Finding the biaxial strain in the (0001) plane that gives ScInN2 (P3m1) a chosen mean nearest-neighbour distance

The question now is at which biaxial strain in the (0001) plane the mean nearest-neighbour distance of ScInN2 (P3m1) reaches 2.126 Å, to within 0.001 Å. I answer it with PBE calculations in SIESTA. For this question I work with the settings -1.5, -0.75, 0, +0.75 and +1.5 % only, because those are the ones at which a run can be done.

Starting at 0 %, I find 2.134 Å. The current result is too high. I use the fact that stretching a crystal usually moves its atoms apart, so -0.75 % is the natural next step. It gives 2.130 Å. From a straight line through the two latest points I estimate about -1.50 %. So I run at -1.5 %, the nearest setting available, and find 2.126 Å. This is close enough to the target of 2.126 Å, and the search ends after three runs.